### Adjusting biaxial strain in the (010) plane to obtain a given minimum direct gap for YTaO4 (P2/c)

The question is at which biaxial strain in the (010) plane the minimum direct gap of YTaO4 (P2/c) reaches 4.33 eV, within 0.01 eV. I answer it with PBE calculations in VASP. The protocol allows runs at -1, 0, +1 and +2 % and at no other settings.

I start at 0 %. The result is 4.41 eV.

The value is too high, but I do not yet know the direction. At +1 %, I obtain 4.37 eV.

A straight line through the last two runs reaches the target at about +2.0 %. The nearest available setting is +2 %, which gives 4.33 eV.

This is within the tolerance, so I stop here.